Task: among 10 crystals of space group P3m1, find one whose density is 13.9 g/cm³, within 0.4 g/cm³. The density comes from PBEsol calculations in VASP, done one at a time. The known mean atomic masses of the candidates are listed below.

| candidate | mean atomic mass (u) |
|---|---|
| Co7Ir3 | 98.9 |
| GaInP2 | 61.6 |
| Al5Ga5P2C6 | 34.3 |
| Ni2AgSn2 | 92.5 |
| TiNbB | 50.5 |
| HfTiSi2C4 | 41.3 |
| ZrHfNbSe6 | 92.9 |
| LiCuIBr | 69.3 |
| Au7Pd2Sn3 | 162.3 |
| VW3CN3 | 82.1 |

Previous results for crystals of space group P3m1 suggest a link: a higher mean atomic mass mostly comes with a higher density. The choice of candidates follows this.

1. The search starts with HfTiSi2C4, which gives 5.6 g/cm³.
2. The value lies below the target, so the next candidate needs a higher mean atomic mass. Co7Ir3, with 98.9 u, gives 13.9 g/cm³.

This is the crystal the search was aiming for.